The task is to find, among 11 crystals of four elements, a crystal whose maximum zone-centre phonon frequency without LO shift is 249 cm⁻¹ within 20 cm⁻¹. We use SevenNet-0 in SevenNet and calculate one candidate after the other.

We start from the mean nearest-neighbour distance of each candidate, which earlier calculations provide. The values are collected below.

```
candidate	structure	mean nearest-neighbour distance (Å)
Mn6PdRuN2	P4/mmm	2.07
MgZnCd2Se4	R3m	2.58
Zr2HfTaO8	P-4m2	2.07
LuScAl2O6	Pmma	1.94
HfTi2N2O	I4mm	2.11
Sr3ZrIrO7	I4mm	2.17
La2ScAlO6	C2/m	2.04
Rb4Ni3Pd3S8	C2	2.52
Hf2Te2SeS	C2/m	2.70
LiLaGeP2	Pmmm	2.66
SrCaTa2O6	P4/mmm	2.18
```

Earlier results for crystals of four elements show that those with a larger mean nearest-neighbour distance mostly have a lower maximum zone-centre phonon frequency without LO shift. We use this to guide the choice. The first candidate is SrCaTa2O6, and its maximum zone-centre phonon frequency without LO shift comes out as 657 cm⁻¹. We need a lower result, which points to a larger mean nearest-neighbour distance. LiLaGeP2, with 2.66 Å, gives 288 cm⁻¹. Since we are above the target, we move to a larger mean nearest-neighbour distance and try Hf2Te2SeS, with a mean nearest-neighbour distance of 2.70 Å. This gives 249 cm⁻¹. This lies within the tolerance of the target, so we have found our crystal.